The question is which of 13 silicon-doped crystals that contain nitrogen has a change in volume per atom of -1.33 %, within 0.20 %. I calculated the change in volume per atom for one candidate at a time, with LDA in VASP. Each candidate's distance to the site's neighbours is known from earlier calculations, as follows:

```
candidate  crystal structure                                                                 defect  mean distance to neighbours (Å)
Al2InN3               Cmc2_1                                             Si-doped, cell of 24 atoms                             1.79
CuAsN2                 I-42d                                             Si-doped, cell of 32 atoms                             1.74
V3Bi3N8                   Pm                                             Si-doped, cell of 28 atoms                             1.69
Ga3As2N                 P3m1                                             Si-doped, cell of 24 atoms                             2.32
Ga4AsN3                 P3m1                                             Si-doped, cell of 32 atoms                             2.29
ScGaN2                  R-3m                                             Si-doped, cell of 28 atoms                             2.49
B2PN                     R3m                                             Si-doped, cell of 28 atoms                             1.91
YScAl2N4                P2/m                                             Si-doped, cell of 32 atoms                             2.05
InAlN2                  P3m1                                             Si-doped, cell of 36 atoms                             1.81
Al2PN                   P3m1                                             Si-doped, cell of 36 atoms                             2.39
Hf3CN2                 P-3m1                                             Si-doped, cell of 24 atoms                             2.41
GaInN2                  P3m1  Si-doped, +0.75% biaxial strain in the (0001) plane, cell of 36 atoms                             2.34
Ga3AsPN                 P3m1                                             Si-doped, cell of 24 atoms                             2.31
```

Among silicon-doped crystals that contain nitrogen, a larger distance to the site's neighbours mostly goes with a larger change in volume per atom. That is what earlier results show. It guided my choice here.

The first candidate is Si-doped Ga3AsPN. Its change in volume per atom comes out as 0.25 %. That is too high. So the next candidate has a smaller distance to the site's neighbours: Si-doped YScAl2N4, at 2.05 Å. It gives -1.07 %. From the last two runs, a linear estimate gives a distance to the site's neighbours of roughly 2.00 Å. Si-doped B2PN has 1.91 Å, the nearest of those left. The result is -0.04 %. The rule of thumb doesn't hold for Si-doped B2PN. Its result moved away from the target, so distance to the site's neighbours is not the whole story. Next is Si-doped CuAsN2, whose distance to the site's neighbours of 1.74 Å is smaller. Its result is -1.41 %. That matches the target of -1.33 %. The search ends with this crystal, after four runs.